Setting the effective hole mass of Ga3InSe2S2 (P3m1) through the biaxial strain in the (10-10) plane

We want to know at which biaxial strain in the (10-10) plane the effective hole mass of Ga3InSe2S2 (P3m1) comes to 0.335 mₑ, give or take 0.004 mₑ. The calculations were done with PBE+D3(BJ) in GPAW. Keep in mind that we can run it at 0, +1.2, +2.4 and +3.6 %, and at no other setting.

At 0 %, the first calculation gave 0.252 mₑ.
Next comes +2.4 %, with a result of 0.296 mₑ. The reason for this choice is that the first run, at an end of the available settings, gave a value that was too low, which leaves only one side open.
A linear estimate from the last two runs gives about +4.5 %. The next run was therefore at +3.6 %, the nearest available setting, with a result of 0.332 mₑ.
This result is close enough to 0.335 mₑ, so no further runs are needed. The search took three runs in total.